Screening point defects in crystals that contain aluminium for a target defect formation energy

SevenNet-0 calculations in SevenNet 0.13.0, one candidate at a time, are used to find which of 11 point defects in crystals that contain aluminium reaches a defect formation energy of -2.0 eV within 0.4 eV.

Earlier calculations give the outward shift of the neighbours of each candidate:

```
candidate	crystal structure	defect	mean outward shift of neighbours (Å)
ScZnAlO4	R3m	O vacancy (next to 1 Al and 3 Sc), −3% biaxial strain in the (0001) plane, cell of 27 atoms	0.124
Sc8Al2GaInN12	P-1	Sc vacancy (site 1 of 4), cell of 23 atoms	0.130
AlInCu2O4	R-3m	Al vacancy, cell of 31 atoms	0.230
Al2SnPbO6	R3	Al-on-Pb antisite, cell of 40 atoms	-0.358
AlGa2N3	Imm2	Al-on-Ga antisite, cell of 30 atoms	-0.055
TaNb2Al9	Immm	Nb vacancy, cell of 35 atoms	-0.047
Al3Ga2Sb4As	R3m	Sb-on-Al antisite (site 2 of 3), cell of 30 atoms	0.217
ScAl3O6	R3	Al vacancy (site 1 of 3), cell of 39 atoms	0.192
TaAlO4	Pbcn	O vacancy (next to 1 Al and 2 Ta), cell of 47 atoms	0.222
AlCu	C2/m	Al vacancy (next to 6 Al and 6 Cu), cell of 29 atoms	-0.056
Al5GaN6	P3m1	Al vacancy (site 4 of 5), cell of 47 atoms	0.292
```

Among point defects in crystals that contain aluminium, a larger outward shift of the neighbours has mostly gone with a higher defect formation energy in earlier results, and this guides the search.

The first candidate, the O vacancy in TaAlO4, gives 4.9 eV. To lower the result, the next candidate has a smaller outward shift of the neighbours: the Al-on-Ga antisite in AlGa2N3 at -0.055 Å, yielding -1.9 eV. This crystal fulfils the requirement, and the search is complete after two runs.